Which of 8 crystals of space group Pm-3m that contain selenium has a volume per atom of 40.176 Å³, within 0.700 Å³? We calculate the volume per atom for one candidate at a time with LAK in VASP 6.6.1.

The following table gives the known mean atomic mass for each candidate.

```
candidate  mean atomic mass (u)
Ba4Se3S                   102.3
Mg4Se3O                    43.8
Mg4SeO3                    28.0
Sr4SeS3                    65.7
Pb4Te3Se                  161.3
Ba4TeSe3                  114.2
Pb4TeSe3                  149.2
Sr4Se3S                    77.4
```

For crystals of space group Pm-3m that contain selenium, earlier results link a higher mean atomic mass to a larger volume per atom in most cases. The choice of candidates follows this rule. For Sr4SeS3, the first candidate, the calculation gives 28.963 Å³. This is too low, so the next candidate has a higher mean atomic mass: Ba4TeSe3, with 114.2 u. It gives 39.912 Å³. With this result the target of 40.176 Å³ is met, and the search among the crystals is complete.